We search for the biaxial strain in the (110) plane that brings the mean nearest-neighbour distance of Ge3Pb (P-4m2) to 2.550 Å within 0.001 Å, using WC in GPAW 26.7.0. The setup permits calculations at -1, -0.5, 0, +0.5 and +1 % and at no other settings.

A first calculation at 0 % returns 2.558 Å. The current result is too high, and stretching a crystal usually moves its atoms apart. The search therefore tries -0.5 % next and obtains 2.554 Å.

The linear estimate from the last two runs puts the target near -1.00 %. We run the closest setting, -1 %, and get 2.550 Å. That meets the target of 2.550 Å within the tolerance, and the search stops.

The following table collects all runs from this study in the order they were carried out.

| strain (%) | mean nearest-neighbour distance (Å) |
|---|---|
| 0 | 2.558 |
| -0.5 | 2.554 |
| -1 | 2.550 |